### Which of the films with (110) faces has the wanted surface energy

Target: a surface energy of 0.72 J/m², within 0.07 J/m². Candidates: 13 films with (110) faces. Each is calculated in turn with PBE in SIESTA.

Earlier calculations give the mean nearest-neighbour distance of each candidate:

```
candidate,crystal structure,film,mean nearest-neighbour distance (Å)
Li2AlAg(110),F-43m,8.8 Å,2.670
CdTe(110),rock salt,6.4 Å,3.023
SrCaPBr(110),P4/mmm,6.1 Å,2.973
ScInN2(110),P4/mmm,11.5 Å,2.259
Ni2SiGe(110),Pmm2,9.1 Å,2.351
AlCu(110),P4/mmm,8.2 Å,2.605
ZnTe(110),zinc blende,10.9 Å,2.674
Ni2AuSn(110),Heusler,6.6 Å,2.646
BaTe(110),rock salt,4.9 Å,3.327
TiC(110),zinc blende,11.6 Å,2.013
HgRu2Si(110),P4/mmm,6.2 Å,2.575
IrRu(110),P4/mmm,3.8 Å,2.571
Ti2ZnPt(110),P4mm,6.8 Å,2.635
```

Earlier results for films with (110) faces show that those with a larger mean nearest-neighbour distance mostly have a lower surface energy. This guides the choice of candidate. Starting with ZnTe(110) gives 0.28 J/m². That is too low, so the next candidate has a smaller mean nearest-neighbour distance: HgRu2Si(110), at 2.575 Å. It gives 1.72 J/m². By a straight line through the two latest results, the target lies near a mean nearest-neighbour distance of 2.644 Å. Ni2AuSn(110), at 2.646 Å, is nearest and gives 1.25 J/m². The last result is too high. A larger mean nearest-neighbour distance points to Li2AlAg(110) (2.670 Å), which gives 0.94 J/m². The search ends here without a match. Going by the results so far and the search rule, the wanted crystal should have a mean nearest-neighbour distance between 2.670 Å and 2.674 Å. None of the untried candidates falls in that range. The closest result was that of Li2AlAg(110), at 0.94 J/m².